# Finding a target density among crystals of space group P2/m that contain sulfur

Question: which of 13 crystals of space group P2/m that contain sulfur reaches a density of 6.223 g/cm³, within 0.080 g/cm³? Candidates are taken one by one and calculated with rev-vdW-DF2 in VASP.

Below, the candidates are listed with their known mean atomic masses.

| candidate | mean atomic mass (u) |
|---|---|
| NbPtS4 | 69.4 |
| TiPtS4 | 61.9 |
| HfSeS | 96.5 |
| ZrWS4 | 67.2 |
| GeSn3S8 | 57.1 |
| Sn2Se3S | 84.4 |
| ReSnSe2S2 | 87.8 |
| ZrPtS4 | 69.1 |
| ZrNbTe2S2 | 83.9 |
| WPbSe2S2 | 102.2 |
| TaReSn2S8 | 71.8 |
| TaPtTe2S2 | 115.9 |
| TaV2ReS8 | 60.5 |

To choose among the candidates, we use what earlier results show for crystals of space group P2/m that contain sulfur: a higher mean atomic mass mostly comes with a higher density.

The search begins with TaReSn2S8, whose density is 5.493 g/cm³. That is below the target, so the next candidate has a higher mean atomic mass: Sn2Se3S, at 84.4 u. It gives 5.505 g/cm³. Below the target. Next is HfSeS, with a mean atomic mass of 96.5 u, which is higher. The calculation gives 6.827 g/cm³. The linear estimate from the last two results is a mean atomic mass of about 91.0 u. The closest remaining candidate is ReSnSe2S2 (87.8 u). It gives 6.777 g/cm³. The runs are finished, with no crystal reaching the target. The search rule and the results collected so far suggest a mean atomic mass between 84.4 u and 87.8 u. Among the candidates not yet tried, none falls between these two values. The best result came from ReSnSe2S2, at 6.777 g/cm³.